## The biaxial strain in the (0001) plane at which CaMg14Nb (P-6m2) reaches the in-plane stress I was after

My question here is simple: what biaxial strain in the (0001) plane brings the in-plane stress of CaMg14Nb (P-6m2) to -1.96 GPa, give or take 0.20 GPa? To find out, I ran r2SCAN+D3(BJ) calculations in the unnamed code. The settings available to me were limited to -1.6, -0.8, +0.8 and +1.6 %.

My first run, at +1.6 %, gives 1.54 GPa. So far the value was too high. It is well established that more stretching needs more tensile stress, so the next setting to try was -0.8 %, and it gave -0.89 GPa.

Drawing a straight line through the last two results, I expect the target near -1.86 %. I ran the closest available setting, -1.6 %, and got -1.86 GPa. At -1.6 %, the result of -1.86 GPa is close enough to -1.96 GPa. It took three runs.